Which of 15 crystals of four elements had a band gap of 3.80 eV, within 0.20 eV? The band gap was calculated for one candidate at a time with LDA in FLEUR MaX-R8.1. Before these calculations, the crystal structures had been relaxed with PBEsol.

The known mean atomic mass of the candidates is shown in the following table.

| candidate | structure | mean atomic mass (u) |
|---|---|---|
| Zr3Hf3C2N2 | R-3 | 86.12 |
| BaZnAsF | P4/nmm | 74.16 |
| Al2GaSb2P | Imm2 | 66.36 |
| ZrWSi3Ge | Amm2 | 71.99 |
| Zr4Co4Bi3Sb | P-43m | 112.44 |
| MgZrAl2O6 | P4/mmm | 26.55 |
| Zn2HgTeS2 | P3m1 | 87.18 |
| BaSrHf2O6 | P4/mmm | 67.79 |
| Na2AlGaO4 | C2/m | 25.84 |
| MnFeAgGe | F-43m | 72.82 |
| LaYAl2O6 | R32 | 37.78 |
| K2NaInF6 | Fm-3m | 33.00 |
| CsAuI2Cl | I4/mmm | 123.83 |
| CaCd2SbP | P3m1 | 83.53 |
| Cs2SnPbBr6 | P4/mmm | 107.12 |

Previous calculations on crystals of four elements had shown a tendency for the band gap to be smaller when the mean atomic mass was higher. That tendency guided which candidate came next. The calculation for MnFeAgGe, the first candidate, gave 0.00 eV. The value was too low, pointing to a lower mean atomic mass. The next candidate, Na2AlGaO4 with 25.84 u, gave 3.73 eV. With that result, the search had found its crystal after two runs.